This page records a search among 10 sheets that contain fluorine for an effective electron mass of 0.847 mₑ (tolerance 0.020 mₑ). Calculations were done one by one with r2SCAN in VASP. For each candidate, the band gap from earlier calculations is as follows.

| candidate | band gap (eV) |
|---|---|
| CsF | 5.124 |
| RbF | 5.536 |
| PbClF | 3.950 |
| Mg2Br3F | 3.063 |
| TlF | 4.079 |
| CdF2 | 4.572 |
| PbBrF | 3.490 |
| InF | 2.128 |
| SiPH6F | 5.396 |
| PH6CF | 4.888 |

Earlier results for sheets that contain fluorine show that those with a larger band gap mostly have a larger effective electron mass. I used this to guide the choice. The search starts at CdF2, whose effective electron mass is 0.544 mₑ. Too low. I moved to RbF, whose band gap is larger at 5.536 eV, and got 0.846 mₑ. That is close enough to 0.847 mₑ, so the search ends with this crystal.